Here are 9 crystals of four elements. We want one whose effective hole mass comes to 1.002 mₑ, within 0.040 mₑ. Candidates are calculated one after another with revTPSS in VASP. The following table shows the minimum direct gap of each candidate. These values come from earlier calculations.

| candidate | structure | minimum direct gap (eV) |
|---|---|---|
| KScZr2O6 | Amm2 | 3.85 |
| BaAl2SnO6 | I-42m | 0.75 |
| Al3In2As3P2 | Imm2 | 1.41 |
| LaScAl2O6 | I-42m | 3.05 |
| Li2TaAsO6 | R-3 | 3.33 |
| Y2ScAlN4 | P-42m | 0.81 |
| KScSn2O6 | Amm2 | 2.09 |
| HfSiSn2O8 | Cmmm | 2.16 |
| Al3Ga3WO12 | R3 | 3.09 |

The choice of candidates draws on a trend seen in crystals of four elements. There, a larger minimum direct gap mostly goes with a larger effective hole mass.

1. Starting with HfSiSn2O8, we get 1.790 mₑ.
2. This is above the target. A candidate with a smaller minimum direct gap should help, and BaAl2SnO6 has one, at 0.75 eV. Its result is 0.983 mₑ.

This crystal matches 1.002 mₑ closely enough. The search is over.